**Which of the crystals that contain caesium has the wanted band gap?**

We search 16 crystals that contain caesium for a band gap of 3.85 eV, within 0.30 eV, calculating one candidate at a time with HSE06 in VASP. All structures here are relaxed beforehand with PBEsol.

The mean atomic mass is known for all candidates. The table collects it.

```
candidate     structure  mean atomic mass (u)
CsHClF             Ima2                  47.1
CsPt2Se3           R-3m                 126.7
Cs2InAgBr5Cl       I4mm                  92.3
CsKPt4Se6           R3m                 118.8
CsLiSe           P4/nmm                  72.9
CsLiTaNbO6          R3m                  51.0
Cs2NaSbCl6        Fm-3m                  62.3
CsS3I               R3m                  71.2
Cs2NaScBr6        Fm-3m                  81.3
Cs2NaScF6         Fm-3m                  44.8
CsRbGe2Cl6           Pm                  57.6
CsRbF2           P4/mmm                  64.1
Cs2PtC2           P-3m1                  97.0
Cs2NaYF6          Fm-3m                  49.2
CsInS2             R-3m                  78.0
Cs2NaScCl6        Fm-3m                  54.6
```

Among crystals that contain caesium, a higher mean atomic mass mostly goes with a smaller band gap, according to earlier results. This guides our next pick. We start with Cs2NaScF6, whose band gap comes out at 9.48 eV. That is too high, so we turn to a crystal with a higher mean atomic mass: Cs2InAgBr5Cl, with 92.3 u. It gives 1.32 eV. We fit a straight line to the last two results and read off a mean atomic mass of about 77.6 u. Next is CsInS2, whose mean atomic mass of 78.0 u is closest. It gives 3.00 eV. Linear estimate: a mean atomic mass of about 70.8 u. Among the remaining crystals, CsS3I (71.2 u) comes nearest, and its result is 2.47 eV. The value for CsS3I departs from the target, against expectation. We keep in mind that the mean atomic mass is only a guide, and go on. Since the value lies below the target, we move to a lower mean atomic mass and take CsRbGe2Cl6, at 57.6 u. It yields 4.66 eV. A straight line through the last two results puts the target at a mean atomic mass of about 62.6 u. Of the candidates left, Cs2NaSbCl6 comes nearest (62.3 u), and it gives 3.89 eV. That value matches the target, 3.85 eV, and the search ends after six runs.